Which of 9 crystals that contain zinc has a longitudinal speed of sound of 6.64 km/s, within 0.10 km/s? To find out, we run PET-OMAD-S+D3(BJ) calculations in UPET 0.3.1, one candidate per run. We can write down the mean nearest-neighbour distance for each candidate, since earlier calculations already give it:

| candidate | mean nearest-neighbour distance (Å) |
|---|---|
| Zn4SiGeSn2N8 (P1) | 1.8837 |
| Zn5Te3Se2 (I-4m2) | 2.5013 |
| ZnIn2Se4 (Aem2) | 2.4967 |
| MgZn3Cd4Te8 (I-4m2) | 2.6597 |
| BaSrZnMoO6 (F-43m) | 2.1039 |
| Zn3Te2S (P3m1) | 2.4458 |
| Zn2SiGeP4 (I-4) | 2.2692 |
| ZnCd2S3 (Imm2) | 2.3675 |
| MgZn5Te6 (Pmm2) | 2.6097 |

We can lean on earlier results here. For crystals that contain zinc, a larger mean nearest-neighbour distance mostly comes with a lower longitudinal speed of sound. Starting with Zn3Te2S, we get a longitudinal speed of sound of 4.13 km/s. This undershoots. The search turns to BaSrZnMoO6, whose mean nearest-neighbour distance is smaller at 2.1039 Å. The result is 6.16 km/s. The result lies below the target. The next candidate therefore has a smaller mean nearest-neighbour distance, namely Zn4SiGeSn2N8 at 1.8837 Å, and gives 6.64 km/s. So the search is over, since this crystal is the one being looked for.